## Finding the strain along [11-20] under uniaxial stress at which SiO2 (P6_422) attains a chosen volume per atom

I sought the strain along [11-20] under uniaxial stress at which the volume per atom of SiO2 (P6_422) reaches 13.07 Å³ within 0.01 Å³, using non-SCC DFTB calculations in DFTB+ 25.1. Calculations can be carried out only at the following settings: -1, -0.5, 0, +0.5 and +1 %.

I began at 0 % and obtained 13.02 Å³. Given that stretching a crystal usually gives it more volume, and that the value so far was too low, the appropriate next setting was +1 %. At this setting I found 13.06 Å³. With this value inside the tolerance, I stopped the search after two runs in total.